The question here is at which pressure the lattice parameter b of NbW3Se8 (Imm2) reaches 24.82 Å, within 0.06 Å, and calculations with PBE+D3(BJ) in VASP 6.6.1 are used to answer it. The search is confined to the settings 0, 2, 4 and 6 GPa, since these are the only ones at which a run can be made.

The search opens with a run at 0 GPa, which gives 25.32 Å.

It is known that pressure usually shortens the lattice parameters. With the current value too high, this fixes the side on which the search must continue, and the run with 2 GPa returned 24.80 Å.

With 24.80 Å at 2 GPa, the target of 24.82 Å is met, and the search ends after two runs.

Interpolating between the runs, one would reach exactly 24.82 Å at about 1.92 GPa.